### Screening crystals of space group P3m1 for a wanted net spin moment per atom

Target: a net spin moment per atom of 0.32 μB, within 0.03 μB, for one of 11 crystals of space group P3m1. Calculations are done one at a time with PBE in Quantum ESPRESSO 7.5.

Each candidate already has a calculated density of states near the Fermi level. These are:

<table>
<tr><th>candidate</th><th>DOS within 0.2 eV of the Fermi level (states/eV per atom)</th></tr>
<tr><td>LaTiBi2O6</td><td>0.4</td></tr>
<tr><td>CoNiPd</td><td>1.2</td></tr>
<tr><td>MnCoNi</td><td>1.7</td></tr>
<tr><td>HfTiCrN3</td><td>0.4</td></tr>
<tr><td>CoNiRu2</td><td>1.2</td></tr>
<tr><td>MnNiTeSe</td><td>0.5</td></tr>
<tr><td>NiCuRh</td><td>1.1</td></tr>
<tr><td>CoSnN2</td><td>0.4</td></tr>
<tr><td>Co2AgRh</td><td>0.8</td></tr>
<tr><td>ZnCuO2</td><td>0.6</td></tr>
<tr><td>CoNiRu</td><td>1.4</td></tr>
</table>

Among crystals of space group P3m1, a higher density of states near the Fermi level mostly goes with a larger net spin moment per atom, according to earlier results. The choice follows this.

1. The first calculation, for NiCuRh, gives 0.40 μB.
2. To bring the value down, Co2AgRh is chosen (density of states near the Fermi level 0.8 states/eV per atom, lower). Result: 0.99 μB.
3. For Co2AgRh the value went the wrong way. The density of states near the Fermi level alone does not decide the outcome. Since the value is too high, a crystal with a lower density of states near the Fermi level is chosen next. This is HfTiCrN3, with 0.4 states/eV per atom, and it gives 0.34 μB.

That matches. Search done after three runs.